Finding the biaxial strain in the (001) plane that gives Y2ScInN4 (P2/m) a prescribed mean nearest-neighbour distance

The question to be answered is at which biaxial strain in the (001) plane the mean nearest-neighbour distance of Y2ScInN4 (P2/m) reaches 2.287 Å, within 0.001 Å. It is answered by calculations with LDA in SIESTA 5.4.2. It is assumed that runs are possible at -2.4, -1.6, -0.8 and 0 % and at no other settings.

A first run is made at 0 %, and a value of 2.314 Å is obtained.

It is known that stretching a crystal usually moves its atoms apart. With the current value too high, the setting is therefore moved to -0.8 %, and 2.305 Å is obtained.

From a linear estimate based on the last two results, the target should be reached near -2.40 %. The run is therefore made at -2.4 %, the closest setting available, and 2.287 Å is obtained.

This is within the tolerance, and the search is ended.

A summary of all runs is given in the following table, arranged in the order in which they were made.

| strain (%) | mean nearest-neighbour distance (Å) |
|---|---|
| 0 | 2.314 |
| -0.8 | 2.305 |
| -2.4 | 2.287 |